In this exercise, the share of P replaced by As is varied until the mean nearest-neighbour distance of Al3GaB2P6 (Cm) lies within 0.0050 Å of 2.2167 Å. The mean nearest-neighbour distance is calculated with PBE in VASP 6.6.1. Runs can only be set up at the following settings: 0, 16.7, 66.7, 83.3 and 100 %.

The first run, at 83.3 %, gives 2.2416 Å. The value is too high. One run alone does not tell the direction, so we try 66.7 % next and get 2.2149 Å. That is close enough to 2.2167 Å to lie within the tolerance, so the search stops after two runs. Exactly 2.2167 Å corresponds, by interpolation between the runs, to about 67.8 %.